To identify which of 14 crystals that contain nickel has a density of 11.65 g/cm³, within 0.30 g/cm³, candidates are calculated singly with r2SCAN in GPAW.

The table below gives the known mean atomic mass of each candidate.

```
candidate     structure  mean atomic mass (u)
ScNi2       cubic Laves                    54
LiGa2Ni         Heusler                    51
Al4NiCu            C2/m                    38
LiNi2Ge         Heusler                    49
NiPt2          fluorite                   150
KNaNiF6           F-43m                    26
Al5Ni            P4/mmm                    32
NiP2               C2/c                    40
Ni4PtGe           P-6m2                    84
Co2Ni2SiGe        P-6m2                    56
ZrNiRuSi2         I-4m2                    61
NiSe          NiAs type                    69
Ni3PtGe4         Pmc2_1                    83
Al3Ni2Cu3          C2/m                    49
```

In earlier results for crystals that contain nickel, the density is mostly higher when the mean atomic mass is higher. This relation is used to select the next candidate. The first candidate is LiNi2Ge, with a calculated density of 7.34 g/cm³. Since the value falls short of the target, a crystal with a higher mean atomic mass is chosen next. This is Ni4PtGe, at 84 u, which gives 11.52 g/cm³. The search ends here, since this crystal meets the target within the tolerance.